At which biaxial strain in the (0001) plane does the volume per atom of ZrSiC2 (R3m) come to 13.85 Å³, within 0.03 Å³? Calculations with PET-MAD-S 1.6 in UPET answer this. Only the settings 0, +1.2, +2.4 and +3.6 % can be used for the calculations.

We start at +1.2 %, which gives 13.63 Å³.

With the result too low, the choice of the next setting follows from the fact that stretching a crystal usually gives it more volume. Running +3.6 % gives 14.09 Å³.

The straight line through the last two points crosses the target at about +2.3 %. Running at +2.4 %, the closest available setting, gives 13.86 Å³.

That result is close enough to 13.85 Å³, and the search stops.